The aim here is to find the strain along [110] under uniaxial stress at which the transverse strain of Si5GeN8 (I-4) equals -0.377 % to within 0.040 %. The calculations use LDA as implemented in VASP 6.6.1. Calculations are available only at -1.5, -0.75, +0.75 and +1.5 %.

The first run, at +0.75 %, gives -0.196 %.

So far the value is too high. It is known that a crystal that is stretched in one direction usually shrinks across it. The next run accordingly used +1.5 % and obtained -0.386 %.

This satisfies the tolerance around the target -0.377 %, and the search concludes after two runs.